The question was at which pressure the mean nearest-neighbour distance of FePd (CsCl type) reaches 2.5650 Å, within 0.0010 Å. I answered it with LDA calculations in GPAW. Only 0, 1.5, 3 and 4.5 GPa are available as settings for these runs.

At 0 GPa, the first result was 2.5685 Å. With the current value too high, and given that pressure usually brings the atoms closer together, the sensible next step was 1.5 GPa. It produced 2.5621 Å. Neither of the adjacent settings 0 GPa and 1.5 GPa gets within the tolerance, although 2.5650 Å lies between what they give. The best of them is 1.5 GPa, with 2.5621 Å. By linear interpolation the target would be reached at about 0.8 GPa, which is not one of the available settings.